There are 12 point defects in crystals that contain carbon to choose from. We want one with a change in volume per atom of 1.0 %, give or take 0.2 %. Each candidate is calculated in turn with GFN1-xTB in tblite.

Past calculations have worked out the distance to the site's neighbours for each of these crystals. The table below collects them.

```
candidate  crystal structure                      defect  mean distance to neighbours (Å)
Ti5CN4                  R-3m                       25% O                           2.1734
Ti2CN                   R-3m                    12.5% Mo                           2.1632
SiGe3C4                P-43m  In-doped, cell of 32 atoms                           2.2117
Ti5C2N3                 C2/m   O-doped, cell of 30 atoms                           2.1694
VC                 rock salt                    6.25% Ti                           2.0952
Ti4CN3                 Pm-3m   S-doped, cell of 32 atoms                           2.2970
Si2GeC                 P-4m2                      25% Ga                           2.5111
Si6SnC7                  R3m                     4.76% P                           2.2402
Si5SnC6                   Pm  Ga-doped, cell of 24 atoms                           2.0816
Si3GeC4                P-43m  Sb-doped, cell of 32 atoms                           2.1233
Si3PbC4                 P3m1  Ga-doped, cell of 32 atoms                           2.0732
Si5PbC6                 P3m1  Ga-doped, cell of 36 atoms                           2.1310
```

A rule of thumb guides the next pick. In earlier results for point defects in crystals that contain carbon, those with a larger distance to the site's neighbours mostly have a larger change in volume per atom.

We start with Sb-doped Si3GeC4. The result is 0.7 %. The result is below the target. We turn to a crystal with a larger distance to the site's neighbours: Ga-doped Si5PbC6, at 2.1310 Å. Its result is 0.9 %. This crystal is the one that was sought, and the search stops.